At which strain along [111] under uniaxial stress does the density of NbCo4Mo (F-43m) come to 9.804 g/cm³, within 0.007 g/cm³? We answer this with PBEsol runs in VASP. We can run the calculations only at 0, +1, +2 and +3 %.

First run at 0 %: 9.894 g/cm³.

The current value is too high. Because stretching a crystal usually lowers its density, the search continues with +1 % and gets 9.851 g/cm³.

We fit a straight line to the last two runs, which hits the target near +2.1 %. The run at +2 %, closest to that, gives 9.804 g/cm³.

The result falls within the tolerance, and the search ends.